Which of the crystals of space group P-3m1 has the wanted volume per atom

Which of 10 crystals of space group P-3m1 has a volume per atom of 28.29 Å³, within 0.70 Å³? The volume per atom is calculated for one candidate at a time. The calculations use PBE in VASP 6.6.1. The table lists the mean atomic mass of each candidate. These values are already known.

| candidate | mean atomic mass (u) |
|---|---|
| MgZn2Se2S | 57.5 |
| Rb2PtGe2 | 102.3 |
| NiCu | 61.1 |
| Ba2MnSnO6 | 54.4 |
| Hf2CN | 95.7 |
| Cd4Hg2Se3S3 | 98.7 |
| FeNi3Si2 | 48.0 |
| Ba4Nb2O9 | 58.6 |
| Mg2CdAg3 | 80.8 |
| NaTi2O3 | 27.8 |

Earlier results for crystals of space group P-3m1 show a trend. Those with a higher mean atomic mass mostly have a larger volume per atom. This guides the choice. Hf2CN is calculated first. The result is 12.17 Å³. The value is too low. The next crystal, Rb2PtGe2, has a higher mean atomic mass: 102.3 u. It gives 43.66 Å³. Use a straight line through the two latest results. It suggests a mean atomic mass of about 99.1 u. The nearest candidate left is Cd4Hg2Se3S3, at 98.7 u. It gives 22.58 Å³. Consider where the search now stands. Judging by the results and the search rule, the wanted mean atomic mass lies between 98.7 u and 102.3 u. Every candidate still untried falls outside this interval. The best result so far is that of Cd4Hg2Se3S3. It reached 22.58 Å³. The search therefore closes without a match.